Which of 10 crystals of space group P6_3/mmc has a volume per atom of 12.0 Å³, within 0.5 Å³? We calculate the volume per atom for one candidate at a time, using PBE in VASP 6.6.1. The table below gives the known mean atomic mass of every candidate.

\begin{tabular}{lr}
\hline
candidate & mean atomic mass (u) \\
\hline
NiAuW & 146.50 \\
GaInCu2O5 & 43.51 \\
DyCoPt & 138.84 \\
NdTbNi2As2 & 95.07 \\
TiTaFe6 & 70.49 \\
Pt2Si3 & 94.88 \\
SrPtAs & 119.21 \\
Al9Co3Si & 34.44 \\
LiAgO & 43.60 \\
AuCl & 116.21 \\
\hline
\end{tabular}

Among crystals of space group P6_3/mmc, a higher mean atomic mass mostly goes with a larger volume per atom. This is known from earlier results. It guided my choice.

The first candidate is Pt2Si3. Its volume per atom comes out as 16.2 Å³. That value is too high. We move to a lower mean atomic mass and take TiTaFe6, whose mean atomic mass is 70.49 u. The result is 12.7 Å³. The value is too high, so the next crystal needs a lower mean atomic mass. We try GaInCu2O5 (43.51 u) and get 12.1 Å³. This result is within the tolerance, so the search is over. This is the crystal we wanted.